The aim was to find the share of O replaced by As at which the lattice parameter a of Ta2O5 (Pmmn) reached 3.825 Å, within 0.001 Å. Calculations with PBEsol in the unnamed plane-wave code were used to answer this. The workflow allowed runs at 0, 2.5, 5 and 10 % and at no other settings.

A first calculation was made at 2.5 %. The result was 3.830 Å.

The value was above the target. Since one run gave no direction, a second run followed at 0 %, giving 3.838 Å.

The last two runs, joined by a straight line, pointed to about 4.1 %. At 5 %, the closest available setting, the result was 3.825 Å.

With the result within the tolerance around the target of 3.825 Å, the search was complete after three runs.

The table below lists every run described above, in the order in which it was carried out.

```
share replaced (%)  a (Å)
2.5                 3.830
0                   3.838
5                   3.825
```